We have 9 films with (001) faces to choose from. We want one with an electron affinity of 0.88 eV, give or take 0.10 eV. Each candidate is calculated in turn with r2SCAN in VASP 6.6.1. We did not relax the structures with the same method. That step was done with PBEsol.

We already know the band gap of each candidate from earlier calculations:

```
candidate,crystal structure,film,band gap (eV)
CaTiO3(001),Pnma,5.3 Å,3.5
MgS(001),rock salt,12.9 Å,3.4
CaMgO4(001),P2_1/c,10.3 Å,3.7
YScInN3(001),–,"10 Å, Y at the surface",0.8
MgTa2O6(001),P4_2/mnm,18.4 Å,3.2
CsBr(001),rock salt,7.2 Å,5.1
SiO2(001),rutile,5.4 Å,5.1
AlN(001),rock salt,10.1 Å,3.8
K2Na3Cl5(001),–,"14 Å, K at the surface",5.5
```

Earlier results give us a rule of thumb for films with (001) faces. When the band gap is larger, the electron affinity is mostly smaller. This guides which candidate we try.

1. First candidate: MgS(001). Its electron affinity is 2.33 eV.
2. That is too high. So next we pick a crystal with a larger band gap: CsBr(001), at 5.1 eV. It gives 0.85 eV.

That is close enough to 0.88 eV. This crystal is the one we wanted.